**Which of the crystals with the zinc-blende structure has the required mean nearest-neighbour distance**

This search goes through 8 crystals with the zinc-blende structure one at a time, calculating the mean nearest-neighbour distance with r2SCAN+SOC in the unnamed plane-wave code, until one reaches 2.1520 Å within 0.0300 Å. For all candidates the mean atomic mass is already available:

| candidate | mean atomic mass (u) |
|---|---|
| GeC | 42 |
| HgSe | 140 |
| CdTe | 120 |
| HgTe | 164 |
| HgS | 116 |
| InN | 64 |
| GaSb | 96 |
| GeSn | 96 |

Earlier results for crystals with the zinc-blende structure suggest that the mean nearest-neighbour distance is mostly larger where the mean atomic mass is higher, and the search uses this as a guide.

Starting with GeC, we obtain 1.9779 Å. The result is below the target, so we moved to InN, whose mean atomic mass is higher at 64 u. It gives 2.1643 Å. This is the crystal sought, so the search ends here.